To find a crystal with a mean nearest-neighbour distance of 2.2164 Å (within 0.0300 Å) among 11 crystals of two elements, I ran MACE-MPA-0 calculations in MACE 0.3.16, one candidate after another. Here are the candidates with their mean atomic mass, which we already know:

```
candidate  structure  mean atomic mass (u)
TiAu          P4/nmm                122.42
AsTe       rock salt                101.26
Ta2Si      CdI2 type                129.99
Hf2Pd         I4/mmm                154.47
MnGa       CsCl type                 62.33
V3N           P6_322                 41.71
Co5W            Pmmm                 79.75
TiPt       CsCl type                121.47
Si7C           P-4m2                 26.08
AlNi3          Fm-3m                 50.77
CrP        NiAs type                 41.48
```

For crystals of two elements, previous results suggest that where the mean atomic mass is higher, the mean nearest-neighbour distance is mostly larger too. I let that guide the search.

For MnGa, the first candidate, the mean nearest-neighbour distance came out as 2.6181 Å. That is too high, so the next candidate had a lower mean atomic mass: Si7C, at 26.08 u. It gave 2.2159 Å. So this is the crystal in question, and the search ended after two runs.